**Searching crystals that contain rubidium for a chosen minimum direct gap**

We look for a crystal with a minimum direct gap of 2.058 eV within 0.100 eV among 13 crystals that contain rubidium. Each candidate gets its own LDA calculation in Quantum ESPRESSO. The structures come from a prior relaxation with PBEsol. Each candidate comes with a known mean atomic mass, listed below.

| candidate | mean atomic mass (u) |
|---|---|
| Rb2SiF6 (Fm-3m) | 34.78 |
| RbN3 (P4/mmm) | 31.87 |
| RbAg2PS4 (I-42m) | 57.55 |
| RbLiTa2O6 (Fm-3m) | 55.03 |
| Rb6CuAuO2 (P-6m2) | 80.53 |
| RbYCdN2 (P222) | 62.96 |
| RbTcO4 (I4_1/a) | 41.08 |
| Rb2Ti2Au2PN3 (Fmm2) | 73.36 |
| RbHf2AlO6 (P4/mmm) | 56.54 |
| RbLaO2 (R-3m) | 64.09 |
| Rb3Sb2Cl9 (P321) | 58.50 |
| RbH (rock salt) | 43.24 |
| CsRbHfI6 (F-43m) | 128.70 |

Earlier results on crystals that contain rubidium guide the search. In that group, crystals whose mean atomic mass is higher mostly have a smaller minimum direct gap. First we compute RbH and find a minimum direct gap of 2.487 eV. Too high, so we turn to a higher mean atomic mass and pick RbLiTa2O6 (55.03 u). The result is 2.114 eV. The result satisfies the target 2.058 eV, so the search ends here. It takes two runs.